Goal: find the biaxial strain in the (001) plane at which the density of Ta2Nb3N5 (Cm) reaches 10.63 g/cm³, within 0.03 g/cm³. We run PBE calculations in VASP 6.6.1. The setup allows runs at -2, -1, 0, +1 and +2 % and at no other settings.

We begin with -2 %, which yields 11.09 g/cm³. The current value is too high. Because stretching a crystal usually lowers its density, the search continues with 0 % and gets 10.79 g/cm³.

We fit a straight line to the last two runs, which hits the target near +1.1 %. The run at +1 %, closest to that, gives 10.64 g/cm³. The value is close enough to 10.63 g/cm³, so the search closes after three runs.